## Finding the pressure at which TaGaAs2Br2 (Pm) reaches a target minimum direct gap

The aim is to find the pressure at which TaGaAs2Br2 (Pm) has a minimum direct gap of 0.671 eV, within 0.005 eV. Each run is a PBE+D3(BJ) calculation in GPAW 26.7.0. Only the settings 0, 0.5, 1 and 1.5 GPa are available for runs.

A first calculation at 0 GPa yields 0.762 eV. The value from the first run, taken at a range limit, exceeds the target. The search continues on the one open side with 0.5 GPa, which gives 0.730 eV. A straight line through the last two runs reaches the target at about 1.42 GPa. The nearest available setting is 1.5 GPa, which gives 0.668 eV. This matches the target within tolerance. Three runs in total.